### Which of the films with (100) faces that contain selenium reaches a target surface energy

The target is a surface energy of 0.19 J/m², with a tolerance of 0.01 J/m². We compute candidates from 15 films with (100) faces that contain selenium one after the other, using PBEsol in GPAW.

Before the search starts, we list the mean nearest-neighbour distance of each candidate from earlier calculations.

```
candidate	crystal structure	film	mean nearest-neighbour distance (Å)
PdSe2(100)	Pa-3	12.4 Å	2.460
Te2Se(100)	C2	7.2 Å	2.631
CdPbSe2(100)	Pmn2_1	8.1 Å	2.647
SrAlGaSe4(100)	P4/nbm	7.7 Å	2.511
ZnHg2Te2Se(100)	Imm2	4.4 Å	2.572
Ti2SeS(100)	Imm2	6.6 Å	2.442
Cu2GeSe3(100)	Imm2	7.9 Å	2.353
Cd2HgSe2S(100)	Imm2	8.5 Å	2.542
AlInTl2Se4(100)	I-42m	12.0 Å	2.656
Nb2SeCO2(100)	P2_1	10.9 Å	2.018
Zn5SeS4(100)	Imm2	3.8 Å	2.254
Sc2TeSe2(100)	I-4m2	4.1 Å	2.591
TaNbSe8(100)	P422	11.8 Å	2.583
BaSeS3(100)	P2_1/m	21.7 Å	2.402
Zn3TeSeS(100)	Imm2	4.0 Å	2.336
```

Among films with (100) faces that contain selenium, a larger mean nearest-neighbour distance has mostly gone together with a lower surface energy in earlier results, and the search makes use of this.

We begin with Zn3TeSeS(100) and find 0.32 J/m². The result lies above the target. We move to a larger mean nearest-neighbour distance and choose BaSeS3(100) (2.402 Å), which yields 0.32 J/m². Since the result is too high, we go to a larger mean nearest-neighbour distance: PdSe2(100), at 2.460 Å, gives 0.35 J/m². For PdSe2(100) the value moves the wrong way. The mean nearest-neighbour distance guides the search only in part, and we continue. Since the result is too high, we go to a larger mean nearest-neighbour distance: Cd2HgSe2S(100), at 2.542 Å, gives 0.31 J/m². To lower the result, we pick Sc2TeSe2(100), whose mean nearest-neighbour distance is larger at 2.591 Å. The calculation gives 0.44 J/m². The result for Sc2TeSe2(100) moves away from the target, against the rule of thumb. The mean nearest-neighbour distance is not all that counts. We continue the search. Since the result is too high, we go to a larger mean nearest-neighbour distance: AlInTl2Se4(100), at 2.656 Å, gives 0.19 J/m². That is within the tolerance, so the search has found its crystal.